The question addressed here is which share of Zr replaced by Hf gives BaZrO3 (cubic perovskite) a lattice parameter a of 4.1814 Å, with a tolerance of 0.0010 Å. The answer is obtained from PBEsol calculations in VASP 6.6.1. Runs can be carried out at 0, 25, 50 and 75 % only.

The search begins at 0 %, where the result is 4.1905 Å.

With the first run placed at the limit of the range and its value above the target, the choice of direction is fixed. The workflow proceeds to 25 %, for which the result is 4.1816 Å.

This value agrees with the target of 4.1814 Å within the tolerance, so no further run is required.